# A search among crystals of space group P-6m2 for a prescribed formation energy

Which of 13 crystals of space group P-6m2 has a formation energy of -2.0917 eV/atom, to within 0.0500 eV/atom? To answer this, candidates are calculated one after another with PET-OMAD-S+D3(BJ) in UPET.

The candidates and their mean nearest-neighbour distance, as known from earlier calculations, are given in the table below.

```
candidate	mean nearest-neighbour distance (Å)
Zn2BrCl3	2.36
WSeS	2.45
NaVSeS	2.48
WMoS4	2.38
NaTaSeS	2.58
Mg2BrCl3	2.42
AlB5N6	1.52
WMo3S8	2.38
AlBPN	1.82
AlGa3B4Sb4N4	2.00
Sr2IBr3	2.94
Al2SeS	2.37
WMoSe4	2.51
```

For crystals of space group P-6m2, earlier results indicate that the formation energy is mostly lower where the mean nearest-neighbour distance is larger. This trend is used to choose the next candidate. The first candidate is WMoS4, with a calculated formation energy of -1.0578 eV/atom. Since the result is too high, the search moves to a larger mean nearest-neighbour distance. The candidate Sr2IBr3, whose mean nearest-neighbour distance is 2.94 Å, gives -2.0718 eV/atom. It is thus the crystal that was sought, and the search ends here.